## Screening crystals that contain boron for a chosen transverse speed of sound

Which of 10 crystals that contain boron has a transverse speed of sound of 2.67 km/s, within 0.10 km/s? The transverse speed of sound is calculated with PET-OMAD-S in UPET, one candidate at a time.

The mean nearest-neighbour distance of the candidates, taken from earlier calculations, is listed below.

<table>
<tr><th>candidate</th><th>structure</th><th>mean nearest-neighbour distance (Å)</th></tr>
<tr><td>LuBSe3</td><td>R-3c</td><td>2.1140</td></tr>
<tr><td>YZrB4</td><td>Pmmm</td><td>2.0783</td></tr>
<tr><td>InBN2</td><td>P-4m2</td><td>1.7773</td></tr>
<tr><td>B4AsPN2</td><td>P-42m</td><td>1.7526</td></tr>
<tr><td>NiB</td><td>Pnma</td><td>1.9437</td></tr>
<tr><td>B5As2P3</td><td>R3m</td><td>1.9723</td></tr>
<tr><td>AlGaB2N4</td><td>R3m</td><td>1.6578</td></tr>
<tr><td>In2BSb2P</td><td>P3m1</td><td>2.4217</td></tr>
<tr><td>InBSb2</td><td>R3m</td><td>2.4209</td></tr>
<tr><td>Al2BSb2As</td><td>P3m1</td><td>2.3637</td></tr>
</table>

Earlier results for crystals that contain boron show that those with a larger mean nearest-neighbour distance mostly have lower values of transverse speed of sound. This guides the choice. For InBSb2, the first candidate, the transverse speed of sound is 1.93 km/s. Too low. Moving to a smaller mean nearest-neighbour distance, the next candidate is Al2BSb2As (2.3637 Å), which yields 2.74 km/s. The search therefore ends here with the crystal sought.